# Matching a target volume per atom within a set of crystals that contain tin

Which of 12 crystals that contain tin has a volume per atom of 15.1 Å³, to within 0.6 Å³? To answer this, the volume per atom is calculated candidate by candidate with PBE, using GPAW 26.7.0.

The table below gives the known mean atomic mass of all candidates.

| candidate | mean atomic mass (u) |
|---|---|
| Ba3Zr2SnO9 (Cmmm) | 57.1 |
| Zr3Sn3N8 (Imm2) | 53.0 |
| MgSnTeSe (R3m) | 87.4 |
| Co2AgSn (Heusler) | 86.1 |
| ZrSnO4 (P-4m2) | 45.7 |
| SnS (rock salt) | 75.4 |
| SiGeSn2O8 (Pmmm) | 38.8 |
| LaFePtSn2 (I-4m2) | 125.5 |
| Hf3SnO8 (Cmmm) | 65.2 |
| Mn3SnN (P-4m2) | 59.5 |
| Cs2SnCl6 (Fm-3m) | 66.4 |
| Si5Sn (Cmc2_1) | 43.2 |

Since earlier results for crystals that contain tin show a larger volume per atom mostly accompanying a higher mean atomic mass, this relation serves as a guide in the search.

The first candidate is ZrSnO4, for which the volume per atom comes out as 11.7 Å³.

Since the result lies below the target, we turn to a crystal with a higher mean atomic mass, namely Ba3Zr2SnO9 at 57.1 u. It gives 14.9 Å³.

The crystal therefore matches the target within the tolerance and is the one the search was looking for.